Finding the biaxial strain in the (111) plane that gives Cs2NaBiI6 (Fm-3m) a chosen in-plane stress

For Cs2NaBiI6 (Fm-3m), the question is which biaxial strain in the (111) plane brings the in-plane stress to -0.170 GPa within 0.030 GPa. Calculations with r2SCAN in VASP were used to find out. For this part of the report, the only settings that could be modelled were -1.5, -0.75, +0.75 and +1.5 %.

At +1.5 %, the first calculation gives 0.301 GPa. It is known that more stretching needs more tensile stress. As the result up to this point was too high, this pointed towards +0.75 %, which gave 0.157 GPa. The last two runs, joined by a straight line, point to about -0.95 %. At -0.75 %, the closest setting to that, the value is -0.168 GPa. Since this is within the tolerance, the search stopped at this point, having taken three runs.

A summary of each run, in the sequence in which they were made, is given in the table below.

```json
[
  {"strain (%)": 1.5, "in-plane stress (GPa)": 0.301},
  {"strain (%)": 0.75, "in-plane stress (GPa)": 0.157},
  {"strain (%)": -0.75, "in-plane stress (GPa)": -0.168}
]
```